The biaxial strain in the (001) plane is sought at which Si3Ge (P-4m2) has a volume per atom of 19.7 Å³ (tolerance 0.1 Å³). Runs are done with Tersoff in LAMMPS. No settings other than -4.5, -3, -1.5 and 0 % can be run.

The first run, at 0 %, gives 20.6 Å³. Status: the value is too high. It is known that stretching a crystal usually gives it more volume. Setting -3 % lies on the side this indicates, and its result is 20.0 Å³. A straight line through the two latest points meets the target near -4.5 %, so -4.5 % is chosen. Result: 19.7 Å³. The search ends here, since the result is close enough to the target. Total: three runs.